We searched 11 crystals that contain germanium for a mean nearest-neighbour distance of 2.7711 Å (tolerance 0.0200 Å), calculating one candidate after another with PET-OMat-S in UPET.

Known values of the mean atomic mass for the candidates are as follows.

```
candidate   structure  mean atomic mass (u)
Si14GeC          P3m1                 29.86
HfTiGe2          Amm2                 92.90
GeSn            P-3m1                 95.67
GeSn3C2          Imm2                 75.46
SiGe3          P6_3mc                 61.49
Si3Ge2C         I-4m2                 40.25
Ba4Si5Ge3          C2                 75.64
Si4Ge              Cm                 36.99
LiLaGeP2         Pmmm                 56.09
Ge2PbTe2Se         Cm                114.44
Ge2Sn5C3         Imm2                 77.48
```

The choice is guided by earlier results for crystals that contain germanium: in these, a higher mean atomic mass usually comes with a larger mean nearest-neighbour distance.

First up is GeSn: its mean nearest-neighbour distance comes out at 2.6680 Å. Since the value falls short, we chose Ge2PbTe2Se, with a higher mean atomic mass of 114.44 u, and obtained 2.7747 Å. Ge2PbTe2Se meets the target with 2.7747 Å, after two runs.